For AlB5N6 (Amm2), the pressure was sought at which the effective electron mass equalled 0.57 mₑ to within 0.01 mₑ. All runs used rev-vdW-DF2 in VASP. The calculations could be set up at 0, 1.5, 3, 4.5 and 6 GPa and at no other settings.

The starting point was 0 GPa. The result was 0.64 mₑ.
The search started from an end setting, where the value was found to be too high. This left settings on one side only. 1.5 GPa followed and yielded 0.57 mₑ.
This satisfied the target value, 0.57 mₑ, within the tolerance. The search was stopped after two runs.